## Matching a target maximum zone-centre phonon frequency without LO shift within crystals of space group Pnnm

Using PBEsol in Quantum ESPRESSO 7.5, I calculate the maximum zone-centre phonon frequency without LO shift of one candidate at a time, looking among 12 crystals of space group Pnnm for a value of 509.3 cm⁻¹ within 10.0 cm⁻¹. I start from the mean nearest-neighbour distances of the candidates, which earlier calculations provide:

| candidate | mean nearest-neighbour distance (Å) |
|---|---|
| AlH3 | 1.71 |
| CaCl2 | 2.72 |
| RuSe2 | 2.44 |
| FeS2 | 2.19 |
| SrCl2 | 2.87 |
| RuP2 | 2.27 |
| CdCl2 | 2.60 |
| RuTe2 | 2.62 |
| CuS2 | 2.16 |
| FeP2 | 2.21 |
| FeTe2 | 2.53 |
| RuAs2 | 2.44 |

Among crystals of space group Pnnm, a larger mean nearest-neighbour distance has mostly gone with a lower maximum zone-centre phonon frequency without LO shift in earlier results. This guides which candidate I try next.

The search begins with RuTe2, with a maximum zone-centre phonon frequency without LO shift of 245.8 cm⁻¹. Below the target, so the next candidate should have a smaller mean nearest-neighbour distance. RuAs2, at 2.44 Å, gives 305.7 cm⁻¹. Fitting a straight line to the last two results gives a mean nearest-neighbour distance of about 1.83 Å. The nearest candidate left is AlH3, at 1.71 Å, which gives 2017.4 cm⁻¹. The linear estimate from the last two runs is a mean nearest-neighbour distance near 2.35 Å. The closest remaining candidate is RuP2, at 2.27 Å. It gives 510.6 cm⁻¹. This crystal fits the requirement. Search complete.